To find a crystal among 11 crystals that contain tantalum with a shear modulus of 69.6 GPa (within 3.0 GPa), candidates were calculated one after another at the SevenNet-l3i5 level using SevenNet.

For each candidate, the table below gives the volume per atom obtained in earlier calculations.

```
candidate            volume per atom (Å³)
Ta2Nb2CrN5 (C2/m)                    10.5
TaIr2MoSi2 (Pmc2_1)                  14.7
TaWC (P3m1)                          13.5
Ta2GeC (P3m1)                        16.7
Li4TaNb3Ge4O20 (Pm)                  12.8
Ta2VN3 (R32)                         10.4
TaCo2Cu (P4/mmm)                     12.5
Zr2HfTaMo2 (Imm2)                    19.6
TaNb3Sb2As2 (Pmm2)                   19.8
Ba3TaRu2O9 (P4/mmm)                  13.7
Ta2WMoP4 (P3m1)                      15.3
```

Since earlier results for crystals that contain tantalum show that a larger volume per atom mostly goes with a lower shear modulus, the candidates are chosen with this in mind. The first candidate is TaWC, with a calculated shear modulus of 77.8 GPa. As the result is too high, TaIr2MoSi2 was taken next because of its larger volume per atom, 14.7 Å³, and it gives 58.1 GPa. A linear estimate from the last two results places the target near a volume per atom of 14.0 Å³. The closest remaining candidate is Ba3TaRu2O9, with 13.7 Å³. It gives 67.8 GPa. This crystal is therefore the one that was looked for, and the search ends after three runs.